The aim is to find the share of Sb replaced by P at which Al4SbAs3 (Pmm2) has a band gap of 1.291 eV, to within 0.020 eV. The runs use PBE in VASP. The settings available for the runs are 0, 33.3, 66.7 and 100 %, and no others.

The search opens with a run at 33.3 %, which gives 1.202 eV.

Too low so far. To learn which way to move, we add a run at 66.7 %, which gives 1.282 eV. This meets the target of 1.291 eV within the tolerance. The search is complete.